## Finding a target density for W4Se5S3 (Cm) by varying the strain along [010] under uniaxial stress

Here we search for the strain along [010] under uniaxial stress that gives W4Se5S3 (Cm) a density of 8.895 g/cm³, with a tolerance of 0.020 g/cm³, by running PBE+D3(BJ) calculations in GPAW 26.7.0. Runs are available at -3, -1.5, 0, +1.5 and +3 % and at no other settings.

The first run, at 0 %, gives 8.975 g/cm³. Our current value is too high. Because stretching a crystal usually lowers its density, the next run uses +1.5 %, and the result is 8.889 g/cm³. This is within the tolerance of the target, so the search ends here after two runs. An interpolation between the runs puts the exact target of 8.895 g/cm³ at about +1.40 %.